**Which of the crystals of space group R-3m reaches the wanted refractive index?**

This report follows a search among 9 crystals of space group R-3m. The target is a refractive index of 1.7 within 0.1, and we calculate each candidate with PBEsol in VASP 6.6.1.

The following table collects the minimum direct gap of the candidates from earlier calculations.

| candidate | minimum direct gap (eV) |
|---|---|
| B6Sb | 2.4 |
| BaCdC2O6 | 2.7 |
| Li7AgO4 | 2.7 |
| LiInS2 | 1.8 |
| LiN3 | 4.1 |
| Mg2TeSe | 1.3 |
| Al3GaH12 | 3.1 |
| MgZrN2 | 2.0 |
| Zr3Sn3N8 | 1.8 |

The choice follows a trend from earlier results for crystals of space group R-3m: where the minimum direct gap is larger, the refractive index is mostly lower.

1. The first candidate is Li7AgO4, and its refractive index comes out at 1.9.
2. Too high. We therefore turn to Al3GaH12, whose minimum direct gap is larger at 3.1 eV, and obtain 2.0.
3. The result for Al3GaH12 moves away from the target, against the rule of thumb, so minimum direct gap does not decide everything. We continue the search. To bring the value down, we take LiN3, a crystal with a larger minimum direct gap of 4.1 eV. The result is 1.7.

This is the crystal in question, and the search ends after three runs.